Question: at which share of Te replaced by Se does the lattice parameter c of Cd4HgTe5 (Imm2) reach 6.50 Å, within 0.02 Å? We answer it with calculations using PBEsol in VASP. The available settings are 0, 40, 60, 80 and 100 %. There are no runs at any other setting.

The first run is at 80 % and gives 6.17 Å. 100 % next, since the result is too low and a single run shows no direction. It gives 6.10 Å. The step went the wrong way, so we switch sides to 60 %. It gives 6.24 Å. Right direction, too short a step. So we go on to 40 %, which gives 6.32 Å. Same direction, one step further: 0 %, with 6.49 Å. Inside the tolerance. The search finishes after five runs.